# How the share of Br replaced by Cl must be set to reach the wanted band gap in CuBr (zinc blende)

Problem: at which share of Br replaced by Cl does the band gap of CuBr (zinc blende) reach 0.490 eV, to within 0.007 eV? This is answered by calculations with PBEsol in Quantum ESPRESSO 7.5. Calculations can only be run at the following settings: 0, 25, 50, 75 and 100 %.

Run 1 at 25 %: 0.451 eV.

Since the result falls short of the target and one run gives no direction, we next try 50 % and obtain 0.486 eV.

The result agrees with the target of 0.490 eV within the tolerance, so no further runs are needed.